We want the biaxial strain in the (100) plane at which V2H (I4_1/amd) has a density of 6.13 g/cm³, give or take 0.01 g/cm³. To find it we run PET-MAD-S 1.6 calculations with UPET 0.3.1. We're limited here, because the only settings available for a run are -2, -1, 0, +1 and +2 %.

The first run is at 0 %, and it comes out at 5.97 g/cm³. What we have so far is too low. Physics helps here: stretching a crystal usually lowers its density. Following that, the next setting is -1 %, and it gives 6.05 g/cm³.

A straight line through the last two runs reaches the target at about -2.0 %. The nearest setting we can use is -2 %, and it gives 6.13 g/cm³. So we have hit the target of 6.13 g/cm³ within the tolerance, and it took three runs in total.

The following table lists each of these runs, from the first one to the last.

| strain (%) | density (g/cm³) |
|---|---|
| 0 | 5.97 |
| -1 | 6.05 |
| -2 | 6.13 |